The question here is at which biaxial strain in the (001) plane the mean nearest-neighbour distance of NiPdSi2 (P2_1/m) reaches 2.3603 Å, within 0.0020 Å. It is answered with PET-OMat-S calculations in UPET 0.3.1. Calculations for this entry are available only at -1.5, -0.75, 0, +0.75 and +1.5 %.

Starting at 0 %, the calculation gives 2.3512 Å. Given that stretching a crystal usually moves its atoms apart, a result that is too low calls for a move toward +0.75 %. The run there gives 2.3606 Å. The value is close enough to the target of 2.3603 Å, which ends the search after two runs. By interpolation, a setting of about +0.726 % would give exactly 2.3603 Å.